The aim was to identify, among 13 crystals of space group Cm, a crystal whose mean nearest-neighbour distance equals 2.53 Å to within 0.02 Å. Calculations at the HSE06+D3 level were run with VASP for one candidate at a time. The mean atomic mass, already known for each candidate, is listed in the following table.

\begin{tabular}{lr}
\hline
candidate & mean atomic mass (u) \\
\hline
BiSbS4 & 76.50 \\
BiSb3S8 & 69.23 \\
Bi6Te3Se4S2 & 134.45 \\
Al3InSe4 & 63.96 \\
Bi6Te3SeS5 & 125.06 \\
ZrHf3Se12 & 98.40 \\
Bi6Te3Se2S4 & 128.19 \\
WMoS4 & 68.01 \\
In4Sb4SeS3 & 93.46 \\
Al2SeS & 41.25 \\
Ga4Se3S & 68.48 \\
Ga2SeS & 62.62 \\
Bi3SbS8 & 83.77 \\
\hline
\end{tabular}

In earlier results for crystals of space group Cm, candidates with a higher mean atomic mass mostly showed a larger mean nearest-neighbour distance as well. The search is directed accordingly.

For Bi6Te3SeS5, calculated first, the result was 2.83 Å. Since the last result was too high, a candidate with a lower mean atomic mass was taken. For Bi3SbS8 (83.77 u), 2.38 Å was obtained. Drawing a straight line through the previous two results pointed to a mean atomic mass of about 97.53 u. Among those left, ZrHf3Se12 (98.40 u) was closest. Its result was 2.52 Å. The target of 2.53 Å is met by ZrHf3Se12, with 2.52 Å. The search required three runs.